Question: which of the 13 crystals that contain bromine has a band gap of 1.223 eV, within 0.200 eV? I calculate the band gap with PBE in ABINIT, one candidate at a time. The structures were relaxed beforehand with PBEsol, not with the method used here. The candidates with their known mean atomic mass:

```
candidate,mean atomic mass (u)
K2SeBr6 (Fm-3m),70.7
KInBrCl (P4mm),67.3
ZnSnBr6 (R-3),82.9
CuAgBr2 (P-4m2),82.8
BaCaBr2F2 (R3m),62.5
RbK5Br6 (C2/m),63.4
Cs8BrN2Cl (F-43m),100.6
BaIBr (half-Heusler),114.7
Cs2IBrO6 (Cm),56.9
CaBrCl (P2/m),51.8
LuCuBrN (P3m1),83.1
Rb4TiPtBr12 (P-3m1),85.8
CsPbBrCl2 (Pmn2_1),98.2
```

Earlier results for crystals that contain bromine show that those with a higher mean atomic mass mostly have a smaller band gap. I use this to choose the next candidate.

For LuCuBrN, the first candidate, the band gap is 1.688 eV. That is above the target. I move to a higher mean atomic mass and take Rb4TiPtBr12 (85.8 u), which gives 1.300 eV. This is the crystal I was looking for, and the search ends after two runs.